## Finding the number of layers that gives MoSe2 (P6_3/mmc) the wanted minimum direct gap

The question here is what number of layers brings the minimum direct gap of MoSe2 (P6_3/mmc) to 1.53 eV, to within 0.01 eV. Calculations with LDA in GPAW answer it. The settings we could run are 1, 2, 3 and 5 layers. Nothing in between was computed.

Starting point 2 layers, result 1.57 eV. Above target. To see which way to go, the next run is at 3 layers, with 1.55 eV. Right direction, not far enough yet. Going on to 5 layers gives 1.53 eV. That is within the tolerance, so the search stops here.